Which strain along [100] under uniaxial stress gives Al4Se3S3 (P2/m) a volume per atom of 19.722 Å³, within 0.010 Å³, is determined here by calculations with MACE-MPA-0+D3(BJ) in MACE. Runs could be performed at -1.5, -0.75, 0, +0.75 and +1.5 % and at no other settings.

The first run, at 0 %, gives 19.674 Å³. Here the value was too low, and stretching a crystal usually gives it more volume. The next setting chosen on that basis was +1.5 %, giving 19.771 Å³. Drawing a straight line through the last two results puts the target near +0.74 %, so the next run is at +0.75 %, the closest setting available. It gives 19.722 Å³. The result falls within the tolerance, which concluded the search.